### Finding the share of Pt replaced by Pd that gives PtS (P4_2/mmc) the wanted density

Goal: the share of Pt replaced by Pd that brings the density of PtS (P4_2/mmc) to 9.204 g/cm³, within 0.200 g/cm³. Each run is a calculation with r2SCAN+rVV10 in VASP. The setup allows runs at 0, 25, 50, 75 and 100 %, with no settings in between or beyond these.

Starting at 0 %, the calculation gives 10.192 g/cm³. The starting point was the extreme setting, and the value it produced was too high. Because no setting lies further out, the remaining candidates are all on one side. Running 25 % gives 9.183 g/cm³. That is close enough to the target of 9.204 g/cm³, and the search stops after two runs.